The search looks among 10 crystals that contain zinc for one with a minimum direct gap of 1.62 eV, within 0.08 eV. Candidates are calculated one by one with LDA+U in Quantum ESPRESSO 7.5. Geometries were taken from a prior relaxation with PBEsol.

The table lists the known mean atomic mass of every candidate.

\begin{tabular}{lrr}
\hline
candidate & structure & mean atomic mass (u) \\
\hline
Zn2GaPN4 & I-4 & 36 \\
MgZnO2 & P3m1 & 30 \\
ScZnInO4 & R3m & 41 \\
Zn4CdSe3S2 & I-4m2 & 67 \\
ZnCdSe2 & P6\_3mc & 84 \\
MgZnO2 & R-3m & 30 \\
Zn2InPN4 & I-4 & 42 \\
ScZn2PN4 & I-4 & 33 \\
MgZnTe2 & P3m1 & 86 \\
Zn3SeS2 & Imm2 & 57 \\
\hline
\end{tabular}

For crystals that contain zinc, earlier results link the mean atomic mass to the minimum direct gap: where the mean atomic mass is higher, the minimum direct gap is mostly smaller. The choice of candidates follows this. MgZnTe2 comes first and gives a minimum direct gap of 1.22 eV. Since the value is below the target, ZnCdSe2 is chosen for its lower mean atomic mass of 84 u. Its result is 0.51 eV. With ZnCdSe2, the result moves the wrong way despite the rule of thumb, so the mean atomic mass does not explain everything. The search proceeds. Since the value is below the target, Zn3SeS2 is chosen for its lower mean atomic mass of 57 u. Its result is 1.66 eV. This crystal meets the target of 1.62 eV, so the search stops here.